### Setting the strain along [100] under uniaxial stress to reach a wanted mean nearest-neighbour distance for TiSn3Se4S4 (Cm)

Here is a search problem. For TiSn3Se4S4 (Cm), at which strain along [100] under uniaxial stress does the mean nearest-neighbour distance come to 2.5397 Å within 0.0005 Å? The runs use PET-OMAD-S in UPET 0.3.1. The available settings are limited to -3, -1.5, 0, +1.5 and +3 %.

We start at 0 %. The result is 2.5378 Å.

With the result too low, we use a piece of physics: stretching a crystal usually moves its atoms apart. That puts the next setting at +3 %, and the calculation gives 2.5418 Å.

Using a linear estimate through the last two points gives about +1.4 %. The nearest setting is +1.5 %, and there the value is 2.5399 Å.

That is within the tolerance of the target, so no further runs are needed.